The aim is to find, among 10 crystals that contain platinum, one with a Fermi velocity of 6.739 ×10⁵ m/s, within 0.300 ×10⁵ m/s. We calculate the Fermi velocity for one candidate at a time with SCAN+rVV10 in VASP 6.6.1. The table below gives the known mean atomic mass of each candidate.

```json
[
  {"candidate": "AlPt (P4/mmm)", "mean atomic mass (u)": 111.03},
  {"candidate": "PdPt2 (I4/mmm)", "mean atomic mass (u)": 165.53},
  {"candidate": "Pt2Si (I4/mmm)", "mean atomic mass (u)": 139.41},
  {"candidate": "Al2Pt (antifluorite)", "mean atomic mass (u)": 83.01},
  {"candidate": "PtRu (P4/mmm)", "mean atomic mass (u)": 148.07},
  {"candidate": "MgTaPt2 (P4/mmm)", "mean atomic mass (u)": 148.85},
  {"candidate": "AuPt2 (I4/mmm)", "mean atomic mass (u)": 195.71},
  {"candidate": "AgPt2 (I4/mmm)", "mean atomic mass (u)": 166.01},
  {"candidate": "MnPt3 (Cu3Au type)", "mean atomic mass (u)": 160.04},
  {"candidate": "FePt (P4/mmm)", "mean atomic mass (u)": 125.46}
]
```

Earlier results for crystals that contain platinum show that those with a higher mean atomic mass mostly have a lower Fermi velocity. This helps decide which candidate to try next.

We start with AgPt2, which gives 3.591 ×10⁵ m/s. The result is below the target, so the next candidate should have a lower mean atomic mass. FePt, with 125.46 u, comes out at 5.737 ×10⁵ m/s. The last two results, joined by a straight line, point to a mean atomic mass near 106.53 u. Of the remaining crystals, AlPt fits best (111.03 u). Its result is 10.557 ×10⁵ m/s. After three runs, the search ends without a match. Going by the results so far and the rule behind the search, the crystal we want should have a mean atomic mass between 111.03 u and 125.46 u, but none of the untried candidates falls in that range. The nearest result was FePt's, at 5.737 ×10⁵ m/s.